Task: find which of 12 crystals of three elements has a minimum direct gap of 4.96 eV, within 0.10 eV. The minimum direct gap is calculated for one candidate at a time with vdW-DF-cx in SIESTA. All calculations use structures relaxed earlier with PBEsol. The following table gives the mean atomic mass of every candidate, known in advance.

| candidate | mean atomic mass (u) |
|---|---|
| La2ReO5 (I4/m) | 68 |
| Li4PbO4 (Cmcm) | 33 |
| CaBeO2 (I-42d) | 20 |
| TaVO5 (P2_1/m) | 45 |
| Cu5Ag3O4 (Cm) | 59 |
| Cs2SnBr6 (Fm-3m) | 96 |
| Ga3AsP2 (Cmc2_1) | 58 |
| Sc2AlN3 (C2/c) | 26 |
| Sc3Al2N5 (R-3m) | 26 |
| ZnGeO3 (R32) | 37 |
| ZnSiN2 (Pna2_1) | 30 |
| ZrWO5 (I4mm) | 51 |

Earlier results for crystals of three elements indicate that those with a higher mean atomic mass mostly have a smaller minimum direct gap, and the search uses this. Run 1: La2ReO5, giving 1.03 eV. To raise the result, CaBeO2 is tried, with a lower mean atomic mass of 20 u. It gives 4.93 eV. This crystal is the one sought, and the search ends.